We search 11 films with (010) faces that contain selenium for a minimum direct gap of 1.48 eV, allowing a tolerance of 0.04 eV. Each candidate is treated individually with Quantum ESPRESSO 7.5 at the PBE level.

Earlier calculations provide the mean nearest-neighbour distance for every candidate, as summarised in the following table.

```
candidate         crystal structure    film  mean nearest-neighbour distance (Å)
Na2Au2TeSe(010)                Amm2   7.0 Å                               2.6851
Cd5Te3Se2(010)                   Cm   4.6 Å                               2.6709
HfTiSe4(010)                 P2_1/m   7.7 Å                               2.4713
Pb3TeSe2(010)                  C2/m  13.4 Å                               2.9463
Zn2Cd3Se3S2(010)                 Cm   6.2 Å                               2.4362
Cd4Se3S(010)                     Cm   6.5 Å                               2.5838
Zn2CdSe2S(010)                   Cm   6.1 Å                               2.3946
ZnCd2Se2S(010)                   Cm   6.3 Å                               2.4420
Sc2GeTe3Se(010)                Imm2   8.8 Å                               2.7226
Cd4Te3Se(010)                    Cm   9.2 Å                               2.7383
Zn5Te2SeS2(010)                Imm2   4.1 Å                               2.3996
```

Among films with (010) faces that contain selenium, previous calculations indicate that a larger mean nearest-neighbour distance generally accompanies a smaller minimum direct gap, and the selection is made accordingly.

1. The initial candidate, Pb3TeSe2(010), returns a minimum direct gap of 0.76 eV.
2. The result being too low, the search proceeds to Cd5Te3Se2(010), whose mean nearest-neighbour distance of 2.6709 Å is smaller. It returns 1.90 eV.
3. A linear estimate from the two most recent results suggests a mean nearest-neighbour distance of approximately 2.7724 Å. The nearest remaining candidate is Cd4Te3Se(010), with 2.7383 Å, which yields 1.47 eV.

Its result meets the target of 1.48 eV, so this is the crystal that was looked for.